Picking a crystal from crystals that contain silver by its volume per atom

Which of 14 crystals that contain silver had a volume per atom of 17.46 Å³, within 0.50 Å³? To find out, we calculated the volume per atom of one candidate at a time, using PBE+U in VASP 6.6.1.

The mean atomic mass of each candidate was known beforehand and is listed below.

| candidate | mean atomic mass (u) |
|---|---|
| CsGd2Ag3Se5 (Cmcm) | 105.99 |
| VCdAgF6 (P-31c) | 42.80 |
| GdFe6Ag2Sn4 (P6/mmm) | 90.99 |
| MnNiAgF6 (P4_2nm) | 37.28 |
| CrAg4O4 (Cmcm) | 60.83 |
| FeAgPO4 (P2_1/c) | 36.95 |
| Na5Mn3AgO6 (C2/c) | 32.24 |
| CoAg2Si2O6 (Fdd2) | 38.80 |
| NdNi6AgO8 (R-3) | 45.77 |
| Mn2AgAuF6 (P-1) | 52.87 |
| V2Ni2AgO8 (P2_1/c) | 35.01 |
| Eu3Ag2Pd4Sb5 (Pmmn) | 121.86 |
| Li3Mn2AgF12 (P-3) | 25.92 |
| NiAgPO4 (Pnma) | 37.36 |

From earlier results we knew that, for crystals that contain silver, the volume per atom mostly rose with the mean atomic mass. So when we needed a larger volume per atom, we looked at candidates with a higher mean atomic mass. The search started with NdNi6AgO8. The calculation gave 11.84 Å³. We were below the target. Following the rule of thumb, we tried GdFe6Ag2Sn4, whose mean atomic mass of 90.99 u is higher. The result was 17.15 Å³. This was the crystal we had been looking for, so the search stopped here.